Finding the biaxial strain in the (001) plane that gives ZrHfTi2O8 (P-1) a target density

This brief looks for the biaxial strain in the (001) plane at which ZrHfTi2O8 (P-1) has a density of 5.66 g/cm³, to within 0.01 g/cm³. The calculations use PBE and are run with VASP. For reference, the available settings are -2, -1, 0, +1 and +2 %, and no others.

The first run, at −2 %, gives 5.96 g/cm³. The value so far is too high. Since stretching a crystal usually lowers its density, the next run moves to 0 %, which gives 5.81 g/cm³. A straight line through the last two runs reaches the target at about +2.0 %. The nearest available setting is +2 %, which gives 5.66 g/cm³. The result meets the target within the tolerance, which ends the search after three runs.

Below, the runs described in this text are set out in the order they were done.

| strain (%) | density (g/cm³) |
|---|---|
| −2 | 5.96 |
| 0 | 5.81 |
| 2 | 5.66 |